Here's a search for the biaxial strain in its plane at which In2SeS (single layer) has a minimum direct gap of 2.68 eV (tolerance 0.03 eV). All runs are HSE06@PBE, done in GPAW 26.7.0. Structural relaxation was done separately, with r2SCAN, before any of these values were calculated. The calculations can only be done at -1.2, 0, +1.2 and +2.4 %. Any answer has to come from that set.

I started at 0 % and got 2.44 eV.

That falls short of the target. To find the direction, the second run is at +1.2 %, giving 2.21 eV.

From the last two runs, a linear estimate gives about −1.3 %. The next run is at −1.2 %, the closest setting available, and it gives 2.67 eV.

−1.2 % does it, with 2.67 eV. The target of 2.68 eV was reached in three runs.